Searching crystals that contain silicon for a given minimum direct gap

Problem: which of the 16 crystals that contain silicon has a minimum direct gap of 0.83 eV, to within 0.20 eV? The minimum direct gap is calculated with r2SCAN in VASP 6.6.1, one candidate at a time. The crystal structures had previously been relaxed with PBE.

For every candidate the mean atomic mass is known in advance:

| candidate | structure | mean atomic mass (u) |
|---|---|---|
| Mg2SiSnN4 | I-4 | 31.4 |
| SiCO4 | P2_1 | 17.3 |
| SiS2 | I-42d | 30.7 |
| Si3N4 | I-43d | 20.0 |
| Cu4SiCO6 | C2 | 32.5 |
| SiSn6O8 | P6_3mc | 57.9 |
| ZrSi3O8 | Fmm2 | 25.3 |
| Si4SnC5 | P3m1 | 29.1 |
| Si5Sn3 | C2/c | 62.1 |
| SiPbO4 | P2_1 | 49.9 |
| Si2Sn | P3m1 | 58.3 |
| Zr2SiSnO8 | I-4m2 | 38.1 |
| GeSiC2 | I-42d | 31.2 |
| Si5GeN8 | R-3m | 23.2 |
| RbAlSiO4 | P6_3 | 29.2 |
| Si3Ge3N8 | R3 | 29.6 |

We are guided by earlier results for crystals that contain silicon: where the mean atomic mass is higher, the minimum direct gap is mostly smaller. First, Cu4SiCO6: 1.71 eV. Above target, so the next candidate has a higher mean atomic mass. This is Zr2SiSnO8, at 38.1 u, giving 3.97 eV. Contrary to the rule of thumb, Zr2SiSnO8 took the result further from the target. The mean atomic mass alone does not decide the matter, and we go on. Since the value exceeds the target, we choose a higher mean atomic mass: Si5Sn3 (62.1 u), which gives 0.76 eV. That matches the target within the tolerance, and the search is complete after three runs.